### Crystals that contain lead screened for a given band gap

The question is which of 13 crystals that contain lead has a band gap of 2.251 eV, within 0.100 eV. The band gap is calculated for one candidate at a time with RPBE in Quantum ESPRESSO. The calculations were done on structures that had previously been relaxed with PBE. Known values of mean atomic mass for all candidates are given in the following table.

| candidate | mean atomic mass (u) |
|---|---|
| Si5PbN8 (Pm) | 32.8 |
| SiPb (wurtzite) | 117.6 |
| Ta2Pb2O7 (Fd-3m) | 80.8 |
| TaPb2BiO6 (Fm-3m) | 90.0 |
| PbClF (P4/nmm) | 87.2 |
| BaTiSnPbO6 (P4_2/mmc) | 60.7 |
| Ga2AuPb2 (Aea2) | 150.2 |
| Pb8TeSeS6 (R-3m) | 128.5 |
| ZnPb (CsCl type) | 136.3 |
| TaPb2BiO6 (R-3) | 90.0 |
| BaTiSnPbO6 (P4/nmm) | 60.7 |
| GePb3Se4 (P4/mmm) | 126.3 |
| BaSrHfPbO6 (F-43m) | 70.7 |

Earlier results for crystals that contain lead show that those with a higher mean atomic mass mostly have a smaller band gap. This was used to guide the choice of candidates. The first candidate is SiPb, for which 0.000 eV is obtained. Since the value is too low, a lower mean atomic mass is looked for. BaTiSnPbO6 (P4_2/mmc) (60.7 u) is chosen and gives 2.763 eV. Following a straight line through the last two results, a mean atomic mass of about 71.2 u should fit. BaSrHfPbO6, with 70.7 u, is the nearest remaining and gives 2.226 eV. With this, the sought crystal is found, and no further candidates were calculated.